Calculations with r2SCAN in VASP are used to find out at which strain along [100] under uniaxial stress the band gap of AlGa2SbAs2 (Imm2) equals 0.714 eV, within 0.007 eV. Only the following settings are available for runs: -2.25, -1.5, -0.75 and 0 %.

Starting at 0 %, we find 0.846 eV.

The result at the extreme setting exceeds the target, which leaves settings on a single side. Of these, −0.75 % is the next to run, and it returns 0.835 eV.

We moved in the right direction, but not far enough. The next run, at −1.5 %, gives 0.789 eV.

From a straight line through the last two points we estimate −2.72 %. The closest setting available is −2.25 %, giving 0.714 eV.

This meets the target: at −2.25 % the value is 0.714 eV, after four runs.